### Screening crystals of space group R3m that contain arsenic by minimum direct gap

Among 11 crystals of space group R3m that contain arsenic, find one with a minimum direct gap of 0.59 eV to within 0.04 eV. Each candidate needs its own LDA calculation in GPAW. From earlier calculations we have the volume per atom of all candidates. The table lists them.

```
candidate,volume per atom (Å³)
Al2AsP,21.203
LiAsSe2,20.050
AlInAs2,24.694
GaBSbAs,19.792
BiAsTeSe2,25.663
SbAsTe2S,25.673
Ga2AsP,21.163
NaAsSe2,22.087
GaAlAs2,22.363
AlGaSbAs,25.029
GaInAsP,23.465
```

For crystals of space group R3m that contain arsenic, earlier results link volume per atom and minimum direct gap. Where the volume per atom is larger, the minimum direct gap is mostly smaller. That steers the search. Ga2AsP comes first. Its minimum direct gap is 0.97 eV. A larger volume per atom should bring the value down. So we try GaAlAs2, at 22.363 Å³. The result is 0.86 eV. A straight line through the last two results puts the target at a volume per atom of about 25.308 Å³. Of the candidates left, AlGaSbAs comes nearest, at 25.029 Å³, and it gave 0.47 eV. The last two results, joined by a straight line, point to a volume per atom of roughly 24.209 Å³. Next: AlInAs2 (24.694 Å³), result 0.57 eV. That is the crystal we wanted. It took four runs.